Here we look for the biaxial strain in the (0001) plane at which the density of Si3Ge3N8 (P-6) equals 4.190 g/cm³, within 0.007 g/cm³, based on PBE calculations in VASP. Runs are available only at the following settings: 0, +0.5, +1 and +1.5 %.

The search starts at 0 %, which gives 4.236 g/cm³.

At this point the value is too high. We know that stretching a crystal usually lowers its density. Following that, the next choice is +0.5 %, and the result is 4.202 g/cm³.

The last step went the right way but not far enough, so the next run goes further, to +1 %. It gives 4.169 g/cm³.

The search ends without a match. Settings +0.5 % and +1 % are neighbours, and the target of 4.190 g/cm³ falls between their results, yet both miss the tolerance. The nearer one is +0.5 %, which gives 4.202 g/cm³. Drawing a straight line between the two results puts 4.190 g/cm³ at roughly +0.68 %.